# Screening of crystals of four elements for minimum direct gap

The aim is to find, among 13 crystals of four elements, one with a minimum direct gap of 0.96 eV to within 0.06 eV. Candidates are calculated one after another using PBE+D3 in VASP 6.6.1.

Values of the volume per atom, taken from earlier calculations, are shown for every candidate in the table.

| candidate | structure | volume per atom (Å³) |
|---|---|---|
| Zn4Te2SeS | Pmm2 | 24.59 |
| CaMgAsI | Pmm2 | 35.78 |
| Al3Ga2InN6 | P31m | 11.64 |
| Al3SbAsP | P3m1 | 24.26 |
| MgCdSn2O6 | R3 | 12.39 |
| Li2GePbS4 | I-4 | 23.86 |
| SrLaGaO4 | I4mm | 13.44 |
| Be3CdSeS3 | R3m | 17.27 |
| Cs2Sn2Br3Cl3 | P4mm | 37.10 |
| AlBPN | R3m | 11.48 |
| Cs2Sn2Br3Cl3 | Pmmm | 37.08 |
| Al3Ga2InP6 | P31m | 21.30 |
| Cd4Te2SeS | Pmm2 | 30.63 |

Earlier results for crystals of four elements show that those with a larger volume per atom mostly have a smaller minimum direct gap, and this guides the choice. First in line is MgCdSn2O6. Its calculated minimum direct gap is 1.77 eV. The value is above the target. Moving to a larger volume per atom, the search turns to Al3Ga2InP6 (21.30 Å³), which gives 1.65 eV. Too high a result leads to Cd4Te2SeS, a candidate with a larger volume per atom (30.63 Å³). The calculation gives 0.49 eV. A straight line through the last two results places the target at a volume per atom of about 26.85 Å³. Of the remaining candidates, Zn4Te2SeS comes closest (24.59 Å³), and it gives 0.96 eV. In total four runs were needed to find the crystal that was looked for.